I search for the biaxial strain in the (001) plane that gives CdCu2SnTe2S2 (Fmm2) a volume per atom of 25.47 Å³ (tolerance 0.02 Å³), calculating with AM05 in SIESTA 5.4.2. Runs are possible at 0, +1, +2 and +3 % only, so I have to work with those points.

First run at 0 %: 25.15 Å³.
The value so far is too low. Since stretching a crystal usually gives it more volume, I moved to +2 %, which gives 25.47 Å³.
That is inside the tolerance, and I need no further runs.